Which of 15 crystals that contain aluminium has a shear modulus of 71.1 GPa, within 3.0 GPa? To answer this, the shear modulus is calculated for one candidate at a time with SevenNet-0 in SevenNet.

For each candidate, the mean nearest-neighbour distance is known from earlier calculations and is given here.

| candidate | mean nearest-neighbour distance (Å) |
|---|---|
| Sr2NbAlO6 (P4/mmm) | 2.10 |
| BaLaAlO4 (I4mm) | 2.14 |
| AlInS3 (R-3) | 2.45 |
| Rb2Al2SO3 (R-3m) | 2.23 |
| Al3CoCu (P3m1) | 2.43 |
| Sc2AlGa2N5 (R3m) | 2.14 |
| AlP (zinc blende) | 2.38 |
| AlInO3 (cubic perovskite) | 2.01 |
| MnAl2Ir (P4/mmm) | 2.60 |
| Al3GaCd2S8 (C2) | 2.32 |
| Al5In3O12 (P1) | 1.93 |
| HfAlC2 (R-3m) | 2.21 |
| Ca2Al3As3 (P4mm) | 2.78 |
| ZnAl4CuO8 (F-43m) | 1.94 |
| AlGa2As3 (Cm) | 2.48 |

Guided by earlier results for crystals that contain aluminium, in which a larger mean nearest-neighbour distance mostly came with a lower shear modulus, the search picks its candidates accordingly.

Calculation begins with Al3GaCd2S8, which gives 20.0 GPa.

Since the result falls short of the target, the next candidate is ZnAl4CuO8, with a smaller mean nearest-neighbour distance of 1.94 Å. Its result is 73.2 GPa.

With this value inside the tolerance, the search is complete after two runs.